### Search over biaxial strain in the (010) plane for a target Fermi velocity of Zn2NiCu (Pmmm)

This search looked for the biaxial strain in the (010) plane that brought the Fermi velocity of Zn2NiCu (Pmmm) to 6.49 ×10⁵ m/s, within 0.02 ×10⁵ m/s, using PBE calculations in the unnamed plane-wave code. No runs were possible at settings other than -2.4, -1.2, 0, +1.2 and +2.4 %.

The starting point was 0 %, where the value came out as 6.56 ×10⁵ m/s. Since the result was too high and a single run did not show the direction, +2.4 % was tried next. The value there was 6.69 ×10⁵ m/s. A linear estimate from the last two runs put the target at about -1.3 %, so the next run was at -1.2 %, the closest setting available. It gave 6.45 ×10⁵ m/s. The search closed with no setting inside the tolerance. The results for -1.2 % and 0 %, two neighbouring settings, lay on either side of 6.49 ×10⁵ m/s. Of these, -1.2 % was closer, giving 6.45 ×10⁵ m/s. A linear estimate put the target at roughly -0.8 %.